Calculations with Stillinger-Weber in LAMMPS 22 Jul 2025 determine at which biaxial strain in the (0001) plane the in-plane stress of ZnTe (P6_3mc) reaches 0.9 GPa, to within 0.2 GPa. No setting other than -2, -1, +1 and +2 % can be run.

The search starts at -1 %, which gives -0.9 GPa. The current value is too low, and more stretching needs more tensile stress. This points to +2 % as the next setting. It gives 1.8 GPa.

A straight line through the two latest results meets the target near +1.0 %, so the next run uses +1 % and gives 0.9 GPa. This matches the target within the tolerance. The search ends here, after three runs.